## KNbO3 (cubic perovskite): choosing the strain along [111] under uniaxial stress to obtain a given mean nearest-neighbour distance

For KNbO3 (cubic perovskite), the aim is a mean nearest-neighbour distance of 2.1588 Å, within 0.0004 Å, and the quantity to be varied is the strain along [111] under uniaxial stress. The calculations were carried out at the PBEsol level in VASP. Calculations are, however, available only at -1.2, 0, +1.2 and +2.4 %, so the answer must be drawn from these settings alone.

The first run, at 0 %, gives 2.1581 Å. +2.4 % is the setting taken next. The reasoning is straightforward: the value is at present too low, and stretching a crystal usually moves its atoms apart. At +2.4 % the calculation gives 2.1601 Å. A linear estimate from the last two points places the target near +0.8 %, so the next run is at +1.2 %, the closest setting available. It gives 2.1591 Å. This agrees with the target of 2.1588 Å to within the tolerance, and the search ends after three runs.